This section seeks the pressure at which AlB2N3 (Fmm2) attains a maximum zone-centre phonon frequency without LO shift of 1191.54 cm⁻¹, to within 1.00 cm⁻¹, using rVV10 as implemented in Quantum ESPRESSO. Calculations are available only at 0, 1, 2 and 3 GPa, so the answer can be given only in terms of these settings.

The first run, at 0 GPa, gives 1169.60 cm⁻¹. The opening run used a setting at the limit of the range, and its value turned out to be too low. This left only one side of the range open, so the search moved on to 2 GPa, where the value was 1185.06 cm⁻¹.

A linear estimate based on the last two runs puts the target near 2.8 GPa. Since the closest setting available is 3 GPa, the run is made there, with a result of 1192.11 cm⁻¹. The result is thus within the tolerance, which concludes the search after three runs.

Taken together, the runs of this section appear in the following table in chronological order.

```
pressure (GPa),"max. phonon at Γ, no LO shift (cm⁻¹)"
0,1169.60
2,1185.06
3,1192.11
```